The biaxial strain in the (0001) plane is sought at which Os (hcp) has an in-plane stress of -7.66 GPa (tolerance 2.00 GPa). Runs are done with PBEsol in ABINIT. No settings other than -1.6, -0.8, +0.8 and +1.6 % can be run.

The initial calculation is made at -1.6 % and returns -16.98 GPa. The result so far is too low, and more stretching needs more tensile stress. On that basis the search continues with +0.8 %, which returns 7.03 GPa. The last two runs, joined by a straight line, point to roughly -0.67 %. Run at -0.8 %: -8.10 GPa. The search ends here, since the result is close enough to the target. Total: three runs.